**BeO (P4_2/mnm): adjusting thickness of a film with (101) faces to reach a set mean nearest-neighbour distance**

The question was at which thickness of a film with (101) faces the mean nearest-neighbour distance of BeO (P4_2/mnm) reaches 1.578 Å, within 0.003 Å. We answered it with SOGGA calculations in VASP 6.6.1. Only the settings 4.6, 7, 9.3 and 11.6 Å were available for the runs.

At 7 Å, the first calculation gave 1.549 Å. The value fell short of the target. To find the direction, we added a run at 11.6 Å and obtained 1.576 Å. The target was met at 11.6 Å with 1.576 Å.